For Ru2W3Mo (Amm2), the pressure is sought that gives a lattice parameter b of 3.849 Å, with a tolerance of 0.003 Å. All runs use PBEsol in SIESTA 5.4.2. Calculations can be carried out at the following settings only: 0, 4, 8 and 16 GPa.

First setting: 4 GPa. Result: 3.863 Å. The current result is too high. It is known that pressure usually shortens the lattice parameters, so the search moves to 16 GPa, where the value is 3.824 Å. Drawing a straight line through the two latest results puts the target near 8.3 GPa, so the next run is at 8 GPa. It gives 3.851 Å. The result agrees with the target of 3.849 Å to within the tolerance, so the search is complete after three runs.